The aim here is to find the biaxial strain in the (110) plane at which BaS3 (P-42_1m) has a band gap of 1.233 eV, give or take 0.008 eV. Each run uses PBE in CP2K. For the record, PBEsol was used to relax the crystal structures before these values were calculated. For this, the options are -3, -2, -1 and 0 %, with nothing outside that list.

The first run, at 0 %, gives 1.398 eV. Run one used an extreme setting, and its value was too high. That leaves settings on one side only, and −1 % comes next, giving 1.355 eV.

A linear estimate from the last two runs points to about −3.8 %. The closest setting we can use is −3 %, and it gives 1.236 eV. This result is within tolerance, and the search is done.